Looking for the pressure that gives CuPt (R-3m) the wanted volume per atom

Looking for the pressure that puts the volume per atom of CuPt (R-3m) at 13.403 Å³ to within 0.030 Å³, using PBEsol calculations in VASP. The available settings are limited to 0, 3, 6, 9 and 12 GPa, and the answer must be sought among these.

At 3 GPa the first run comes out at 13.229 Å³.

The value so far is too low. Since pressure lowers the volume per atom, the next run uses 0 GPa, which gives 13.398 Å³. That is within the tolerance, so the search stops here after two runs.